The task is to find which of 8 crystals that contain gallium has an effective electron mass of 0.09 mₑ, within 0.01 mₑ. The effective electron mass is calculated for one candidate at a time with rSCAN in VASP. The crystal structures were relaxed beforehand with a different method, PBEsol. The table below collects the minimum direct gap of all candidates, as obtained in earlier calculations.

```
candidate,structure,minimum direct gap (eV)
Al3Ga3InN7,Cm,2.26
AlGa2SbP2,Cm,1.13
GaInN2,P6_3mc,0.62
AlGaIn2O6,P-6m2,2.76
Al2Ga3Sb5,Imm2,0.94
Al3Ga4Sb7,R3m,0.74
AlGa2P2N,Cm,0.82
GaCuO2,P6_3/mmc,2.14
```

Earlier results for crystals that contain gallium show that those with a larger minimum direct gap mostly have a larger effective electron mass. The search uses this to choose the next candidate.

1. The first candidate is AlGa2P2N, with an effective electron mass of 0.16 mₑ.
2. Too high. The next candidate, GaInN2, has a smaller minimum direct gap of 0.62 eV and gives 0.10 mₑ.

With this value inside the tolerance, the crystal is the one sought, and the workflow finishes after two runs.